The aim is to find the biaxial strain in the (001) plane at which W4Te3Se2S3 (Pm) has a mean nearest-neighbour distance of 2.5479 Å, to within 0.0010 Å. I use rev-vdW-DF2 in VASP 6.6.1. The settings I can compute are limited to -1.5, 0, +1.5 and +3 %.

My first run is at +3 %. It gives 2.5634 Å. My current result is too high, and stretching a crystal usually moves its atoms apart. I therefore chose 0 % and obtained 2.5483 Å. This meets the target within the tolerance, which ends the search after two runs.